### Which of the crystals that contain zinc has the wanted band gap

Using G0W0@PBEsol in VASP 6.6.1, we calculate the band gap of 14 crystals that contain zinc one by one until a value of 4.5 eV, within 0.1 eV, is found. The geometries entering these calculations come from an earlier relaxation with PBEsol.

As a guide, the following table lists the known mean atomic mass of each candidate.

\begin{tabular}{lrr}
\hline
candidate & structure & mean atomic mass (u) \\
\hline
MgZnSe2 & R-3m & 61.9 \\
MgZn2S3 & P3m1 & 41.9 \\
Zn3CdO4 & P-43m & 46.6 \\
CaZnO2 & I4\_1/amd & 34.4 \\
MgZn2Te3 & P3m1 & 89.6 \\
KZnAs & P-6m2 & 59.8 \\
CaZnC2O6 & R-3 & 22.5 \\
ZnBeCdSe3 & P3m1 & 70.6 \\
ZnPbS2 & P-4m2 & 84.2 \\
LaZn2SbO6 & R-3 & 48.7 \\
ZnO & P4\_2/mnm & 40.7 \\
MgZnO2 & P-6m2 & 30.4 \\
ZnO & rock salt & 40.7 \\
MgZnSe2 & P3m1 & 61.9 \\
\hline
\end{tabular}

For crystals that contain zinc, earlier results indicate that the band gap is mostly smaller where the mean atomic mass is higher. The choice of candidates follows this trend.

The search opens with MgZn2Te3, which gives 2.3 eV.

Since the value is too low, we choose MgZnSe2 (R-3m), which has a lower mean atomic mass of 61.9 u. The calculation yields 1.2 eV.

Here the rule of thumb fails, since MgZnSe2 (R-3m) lies further from the target than before. Other factors besides the mean atomic mass play a part, and the search continues. Since the value is too low, we choose CaZnC2O6, which has a lower mean atomic mass of 22.5 u. The calculation yields 6.8 eV.

Since the value is too high, we choose LaZn2SbO6, which has a higher mean atomic mass of 48.7 u. The calculation yields 4.5 eV.

This crystal therefore meets the target of 4.5 eV within the tolerance, and the search ends after four runs.